Which of the films that contain tellurium has the wanted ionisation energy

Which of 8 films that contain tellurium has an ionisation energy of 4.943 eV, within 0.040 eV? To find out, I calculated the ionisation energy with HSE06 in the unnamed plane-wave code for one candidate after another.

The table below lists the band gap of each candidate, taken from earlier calculations.

| candidate | crystal structure | film | band gap (eV) |
|---|---|---|---|
| Ga2In2Te5S(010) | Cm | 4.2 Å | 2.01 |
| GeSn4Te5(100) | I4 | 14.7 Å | 0.90 |
| Zn4BeTe2Se3(100) | Imm2 | 4.0 Å | 2.97 |
| Zn4CdTe4Se(100) | Imm2 | 4.3 Å | 3.12 |
| Ag2SiTe3(010) | Cmc2_1 | 3.8 Å | 2.04 |
| ZnInAsTe(11-20) | R3m | 8.6 Å | 1.76 |
| Mg2CdHgTe4(11-20) | P3m1 | 6.9 Å | 2.55 |
| In2CuAgTe2Se2(100) | C2 | 15.2 Å | 1.40 |

Earlier results show that, among films that contain tellurium, a larger band gap mostly goes with a higher ionisation energy. This guided which candidate I tried next.

First I calculated Ag2SiTe3(010) and got 5.652 eV.

To bring the value down, I turned to a crystal with a smaller band gap. That was GeSn4Te5(100), at 0.90 eV, which gave 4.549 eV.

A straight line through the last two results puts the target at a band gap of about 1.31 eV. Of the candidates left, In2CuAgTe2Se2(100) comes nearest with 1.40 eV, and it gave 5.476 eV.

After three runs, I stopped the search without a match. Judging from the results so far and the rule that guided the search, the wanted crystal should have a band gap between 0.90 eV and 1.40 eV, but none of the untried candidates lies in that range. The closest result was that of GeSn4Te5(100), at 4.549 eV.